Among 9 crystals of two elements, we look for a density of 12.08 g/cm³, within 0.20 g/cm³. Calculations with PBE+D3(BJ) in Quantum ESPRESSO test the candidates one after another.

Each candidate comes with a known mean atomic mass:

| candidate | structure | mean atomic mass (u) |
|---|---|---|
| ZnTe | zinc blende | 96.5 |
| AuBi2 | fluorite | 205.0 |
| AgI | rock salt | 117.4 |
| CdCl2 | fluorite | 61.1 |
| Bi2Se | P-3m1 | 165.6 |
| ZnO | wurtzite | 40.7 |
| GaAs | zinc blende | 72.3 |
| AuO2 | I4_1/amd | 76.3 |
| AlN | wurtzite | 20.5 |

For crystals of two elements, earlier results help. When the mean atomic mass is higher, the density is mostly higher as well. The choice follows this trend. The search begins with Bi2Se. It gives 9.13 g/cm³. This falls short. A higher mean atomic mass should help, so AuBi2 is tried. Its mean atomic mass is 205.0 u, its result 12.02 g/cm³. That is close enough to 12.08 g/cm³. The search ends after two runs.